**Which of the crystals that contain aluminium has the wanted effective hole mass**

Candidates are 14 crystals that contain aluminium. Want effective hole mass at 0.52 mₑ, within 0.04 mₑ. GLLB-SC in GPAW, one at a time. Geometry came from an earlier relaxation with PBE, not with the method used here. Earlier calculations give the minimum direct gap of each candidate. They are listed below.

| candidate | structure | minimum direct gap (eV) |
|---|---|---|
| AlGaInP3 | P3m1 | 1.82 |
| Al2O3 | R-3c | 9.24 |
| YAl5N6 | P3m1 | 4.67 |
| AlGa3As3P | Amm2 | 1.36 |
| AlGa2As3 | Imm2 | 1.39 |
| Ga3AlN4 | Pc | 3.67 |
| Al2GaAs3 | P3m1 | 1.68 |
| AlCuS2 | I-42d | 3.62 |
| Al2SbP | R3m | 1.24 |
| AlGa2N3 | P3m1 | 3.59 |
| Al2GaP3 | P3m1 | 3.19 |
| AlIn2P3 | P3m1 | 2.10 |
| AlGa4As5 | Cm | 0.97 |
| Al2GaSb3 | P3m1 | 0.80 |

Earlier results on crystals that contain aluminium: minimum direct gap and effective hole mass mostly rise together. A larger minimum direct gap usually means a larger effective hole mass. This guides which candidate to try.

Run 1 is AlIn2P3. Its effective hole mass comes out at 0.25 mₑ. Under target, so larger minimum direct gap next. Candidate AlCuS2, minimum direct gap 3.62 eV. Result: 0.74 mₑ. From the last two results, a straight line points to a minimum direct gap of about 2.94 eV. Ran Al2GaP3 (3.19 eV): 0.32 mₑ. This is below the target, so a crystal with a larger minimum direct gap is next: AlGa2N3, with 3.59 eV. It gives 0.51 mₑ. The crystal we looked for is found. The search ends.